The target here is a mean nearest-neighbour distance of 2.421 Å for ZnCuSe2 (R3m), accepted within 0.002 Å. Runs at different values of the biaxial strain in the (0001) plane are calculated with PET-OMat-S in UPET until one meets it. The set of settings for which runs can be carried out is fixed to -2, -1, 0, +1 and +2 %.

A first run is made at -2 %. It gives 2.406 Å. A result that is too low can be corrected with a known relation, namely that stretching a crystal usually moves its atoms apart. Following it, the search continues at 0 %, which gives 2.421 Å. The search is complete after two runs, because this value is within the tolerance.